# The density of states near the Fermi level of WMo (Ama2) as a function of share of Mo replaced by Ta, with a search for a target value

Using r2SCAN in VASP, I searched for the share of Mo replaced by Ta that gives WMo (Ama2) a density of states near the Fermi level of 0.484 states/eV per atom, within 0.006 states/eV per atom. Runs were possible only at 0, 25, 50, 75 and 100 %, so the answer is limited to these settings.

At 100 %, the first result is 0.822 states/eV per atom. At the extreme setting used first, the computed value is too high. The remaining settings lie on a single side, and 75 % is taken next. It gives 0.749 states/eV per atom. I move further in the same direction to 25 %, since the last step was not enough. This gives 0.480 states/eV per atom. It meets the target of 0.484 states/eV per atom within the tolerance, so I made no further runs.

Here is the complete set of runs, in the sequence in which I performed them.

| share replaced (%) | DOS within 0.4 eV of the Fermi level (states/eV per atom) |
|---|---|
| 100 | 0.822 |
| 75 | 0.749 |
| 25 | 0.480 |